## Searching crystals of space group P3m1 for a chosen minimum direct gap

In this example, the question is which of 12 crystals of space group P3m1 has a minimum direct gap of 3.55 eV, within 0.10 eV. We calculate the minimum direct gap for one candidate at a time, using HSE06 in VASP. For the geometry, the structures were taken as relaxed earlier with PBEsol. Before starting, here is the mean atomic mass of each candidate, which is already known.

```
candidate   mean atomic mass (u)
YGaN2                      46.66
Cd3HgSe2S2                 94.99
Cd2HgTe2Se                126.60
Ga3InN4                    47.50
ZnPbSeS                    95.90
SiGe5                      65.21
CdHg2Se3                  125.08
Zn2NCl                     45.05
SiC7                       14.02
MgHgS2                     72.25
Zn3BeTe4                   89.44
Al2CS                      24.51
```

Earlier results for crystals of space group P3m1 show that those with a higher mean atomic mass mostly have a smaller minimum direct gap. We can use this to guide the choice.

1. Starting with SiGe5, the calculation yields 1.06 eV.
2. That falls short, so the next candidate is SiC7, with a lower mean atomic mass of 14.02 u. Its result is 4.31 eV.
3. Using a straight line through the two latest results, the estimate is a mean atomic mass of about 25.99 u. Of the candidates left, Al2CS (24.51 u) is closest, and its result is 3.23 eV.

So far the search has not found a match. From the results and the rule that guided the search, the crystal we want should have a mean atomic mass between 14.02 u and 24.51 u, yet none of the remaining candidates falls in that range. The closest result came from Al2CS, with 3.23 eV.